# The band gap as a criterion for choosing among crystals of space group P4/nmm

The task is to find a crystal with a band gap of 1.313 eV, within 0.300 eV, among 10 crystals of space group P4/nmm. Each candidate is calculated separately with HSE06 in VASP. A separate relaxation with PBEsol supplied the crystal structures.

The table below lists the mean atomic masses of the candidates, which are already known.

\begin{tabular}{lr}
\hline
candidate & mean atomic mass (u) \\
\hline
HgSnSe & 132.76 \\
NaZnAs & 54.43 \\
KMgBi & 90.79 \\
Li2ZrSiO5 & 23.69 \\
BaCuSeF & 74.71 \\
Na2BH4ClO4 & 13.36 \\
SrBrF & 62.17 \\
PbIF & 117.70 \\
HfSiS & 79.55 \\
InSb & 118.29 \\
\hline
\end{tabular}

Among crystals of space group P4/nmm, a higher mean atomic mass has in earlier results mostly gone together with a smaller band gap. The search draws on this tendency.

Starting with SrBrF, we obtain 6.436 eV.

This is too high, so a crystal with a higher mean atomic mass comes next. It is HgSnSe, with a mean atomic mass of 132.76 u, and it gives 0.000 eV.

A straight line through the last two results puts the target at a mean atomic mass of about 118.36 u. Among the remaining candidates, InSb comes nearest with 118.29 u, and it gives 0.000 eV.

The value lies below the target. A lower mean atomic mass is called for, and KMgBi, at 90.79 u, gives 1.086 eV.

The tolerance is satisfied. The search ends with this crystal.